**Strain along [100] under uniaxial stress as a handle on the volume per atom of VWSi4 (Cmmm)**

The task is to find the strain along [100] under uniaxial stress that brings the volume per atom of VWSi4 (Cmmm) to 13.10 Å³, within 0.01 Å³, using r2SCAN in VASP. Before guessing, remember that the setting can only be -1, -0.5, 0, +0.5 and +1 %, because those are the runs we are able to do.

Starting with 0 %, the result is 13.05 Å³. Here is the reasoning. The value is too low, and stretching a crystal usually gives it more volume. Following that, we pick +0.5 % and get 13.10 Å³. Close enough to 13.10 Å³, and the search ends after two runs.